The task is to find the biaxial strain in the (001) plane at which the strain normal to the plane of SnO (P4/nmm) reaches 0.89 %, within 0.10 %. This is determined by calculations with PBE+D3(BJ) in VASP 6.6.1. Permitted settings for the runs: -1.6, -0.8, +0.8 and +1.6 %.

The search starts at -0.8 %, with a result of 0.48 %. The last value is too low. Because a crystal that is stretched in a plane usually gets thinner across it, the search moves to -1.6 %. The result there is 0.95 %. This meets the target of 0.89 % within the tolerance, and the search stops here. For exactly 0.89 %, interpolation between the runs gives a setting of about -1.498 %.